We determine the biaxial strain in the (001) plane for which the volume per atom of Mg3ZnO4 (Cmmm) equals 9.77 Å³ within 0.03 Å³, and we do so by running AM05 calculations in SIESTA. The calculations are possible at -1.2, 0, +1.2 and +2.4 % and at no other setting.

The first run, at 0 %, gives 9.60 Å³. The current value is too low, and stretching a crystal usually gives it more volume. The next setting is therefore +2.4 %. It returns 9.96 Å³. The last two runs suggest, by a straight line, that the target lies at about +1.1 %. We therefore run at +1.2 %, the closest available choice, and get 9.77 Å³. This meets the target of 9.77 Å³ within the tolerance, and the search finishes after three runs.